Determination of the pressure at which Ge2As2Te5 (P-3m1) attains a prescribed density

The following question is considered: at which pressure is a density of 6.76 g/cm³ obtained for Ge2As2Te5 (P-3m1), within 0.01 g/cm³? It is answered by calculations with LDA in CP2K. The settings open to calculation are restricted to 0, 0.5, 1 and 2 GPa.

A first calculation is made at 0.5 GPa, giving 6.59 g/cm³.
Because the current result is too low and pressure raises the density, the search proceeds to 2 GPa. The value found there is 6.76 g/cm³.
This is within the tolerance, and the search ends.